Which of the crystals of space group Cmcm has the wanted band gap

We look for a crystal with a band gap of 2.559 eV within 0.200 eV among 8 crystals of space group Cmcm. Each candidate gets its own LAK calculation in VASP. Before these calculations, PBEsol relaxes the crystal structures.

We start from the known mean atomic mass of all candidates:

| candidate | mean atomic mass (u) |
|---|---|
| NaVZnO4 | 29.04 |
| MgCrO4 | 23.38 |
| InSb | 118.29 |
| MgWO4 | 45.36 |
| Ni3SiGe | 55.36 |
| WB | 97.33 |
| MgMoO4 | 30.71 |
| CsCu2Cl3 | 61.06 |

Earlier results on crystals of space group Cmcm guide the search. In that group, crystals whose mean atomic mass is higher mostly have a smaller band gap.

1. The search begins with InSb and obtains 0.000 eV.
2. Too low, so we turn to a lower mean atomic mass and pick CsCu2Cl3 (61.06 u). The result is 2.480 eV.

That matches the target 2.559 eV within the tolerance, and the search stops at this crystal after two runs.